## Searching among crystals of space group P3m1 for a given mean nearest-neighbour distance

This search runs through 10 crystals of space group P3m1 to find a mean nearest-neighbour distance of 2.4668 Å, allowing 0.0300 Å. Calculations with PET-OMat-S in UPET 0.3.1 are done for one crystal at a time.

Known values of mean atomic mass for the candidates are listed below.

```
candidate     mean atomic mass (u)
Pd3Pt2Si3Ge2                  93.9
HfWCN                         97.1
Al2Ga3In3N8                   45.0
Si5Pb                         57.9
HfTiCN                        63.1
GeSn2Pb3                     155.3
TiMoC                         51.9
AgAuSn2                      135.6
AlBBiAs                       80.4
FeNiMo                        70.2
```

The choice is guided by earlier results for crystals of space group P3m1. In these, a higher mean atomic mass mostly accompanies a larger mean nearest-neighbour distance.

For the first candidate, AgAuSn2, the calculated mean nearest-neighbour distance is 2.8482 Å. A value above the target calls for a lower mean atomic mass. The choice is Pd3Pt2Si3Ge2, whose mean atomic mass is 93.9 u, and its result is 2.4673 Å. The result matches the target of 2.4668 Å within the tolerance. This crystal is the one looked for.